Calculations with PBE0 in VASP 6.6.1 are used to find out at which pressure the band gap of Li2CN2 (I4/mmm) equals 5.886 eV, to within 0.010 eV. The calculations start from structures that were relaxed earlier with PBEsol. The set of settings for which runs can be carried out is fixed to 0, 3, 6 and 9 GPa.

At 0 GPa, the first calculation gives 5.657 eV. The first run used the setting at one end of the available range, and its result was too low. Only settings on one side of it remain, so the next run uses 6 GPa, which gives 5.819 eV.

From the last two runs, a linear estimate puts the target at about 8.5 GPa. The run is made at 9 GPa, the nearest available setting, and gives 5.884 eV. With this result inside the tolerance, the workflow stops, having used three runs in total.

The table below lists every run described above, in the order in which it was made.

```
pressure (GPa)	band gap (eV)
0	5.657
6	5.819
9	5.884
```